The task is to pick out, from 10 crystals that contain aluminium, one with an effective electron mass of 0.273 mₑ within 0.030 mₑ. The candidates are calculated singly with PBEsol in GPAW 26.7.0. From previous calculations we know the band gap for every candidate. Here they are:

| candidate | structure | band gap (eV) |
|---|---|---|
| KAl2TlCl8 | Cmmm | 3.7 |
| AlB5N6 | P31m | 4.9 |
| AlInO3 | R3m | 2.2 |
| AlGa3Ag4Se8 | C2 | 0.4 |
| AlGa2As3 | Pm | 0.8 |
| Y2ScAlO6 | R-3 | 4.4 |
| TaAlO4 | C2/m | 4.0 |
| AlBP2 | P-4m2 | 0.5 |
| BaHfAl2O6 | P4/mmm | 2.0 |
| AlIn3O6 | R32 | 1.7 |

We lean on earlier results for crystals that contain aluminium, in which a larger band gap mostly goes together with a larger effective electron mass.

The search opens with KAl2TlCl8. Its effective electron mass is 0.614 mₑ. To bring the value down to the target, we chose a crystal with a smaller band gap, namely AlInO3 at 2.2 eV. The result is 0.260 mₑ. This crystal meets the target of 0.273 mₑ, which completes the search.